### Finding a crystal with a chosen band gap among crystals of space group P1

Which of 9 crystals of space group P1 has a band gap of 2.28 eV, within 0.10 eV? The band gap is calculated with PBE in GPAW, one candidate at a time. Structural relaxation had been carried out earlier with PBEsol, not with the method of these calculations. The mean atomic mass is already known for each candidate and is listed below.

| candidate | mean atomic mass (u) |
|---|---|
| Si2Bi3PO14 | 46.90 |
| Al3Ga2InAs4P2 | 58.07 |
| Si2AsP3O14 | 22.40 |
| Al12BiSb2As3P6 | 49.45 |
| Al2GaInSb4 | 90.69 |
| Zr3HfSe8 | 90.33 |
| ZrHf2SnO8 | 57.91 |
| KNaGa2O4 | 33.19 |
| Y2Al3GaN6 | 34.38 |

Among crystals of space group P1, a higher mean atomic mass has in earlier results mostly gone with a smaller band gap. The search makes use of this.

For the first candidate, Si2Bi3PO14, the band gap is found to be 0.61 eV.

The value lies below the target. The next candidate has a lower mean atomic mass: Si2AsP3O14, at 22.40 u, which gives 3.85 eV.

Drawing a straight line through the two latest results gives a mean atomic mass of about 34.27 u. Y2Al3GaN6, with 34.38 u, is closest among those left and yields 2.33 eV.

With the target at 2.28 eV, this result is close enough, and the search concludes with this crystal.